The question is which share of I replaced by Br brings the formation energy of WAsI (Pm) to 0.1060 eV/atom, with a tolerance of 0.0090 eV/atom. It is answered with r2SCAN+D3(BJ) calculations in GPAW. No runs can be made at settings other than 0, 25, 50, 75 and 100 %.

The search begins at 100 %, which gives -0.0350 eV/atom. Starting from an extreme setting gave a value that is too low. That leaves settings on one side only, and the next run, with 50 %, gives 0.0792 eV/atom.

Since the last step fell short of the target, the next setting is 25 %. The result is 0.1022 eV/atom. The result lies close enough to the target of 0.1060 eV/atom, so no further run is needed.